At which strain along [100] under uniaxial stress does the volume per atom of Si3GeC2 (Cmc2_1) reach 13.10 Å³, within 0.01 Å³? I answer this with HSE06 calculations in VASP 6.6.1. I can give results for -0.5, 0, +0.5 and +1 % only, since these are the settings at which runs are possible.

The first run, at +0.5 %, gives 13.15 Å³. So far the result is too high, and stretching a crystal usually gives it more volume. I therefore tried 0 % next and got 13.10 Å³. With this, the search is done. The result is within the tolerance, and it took two runs.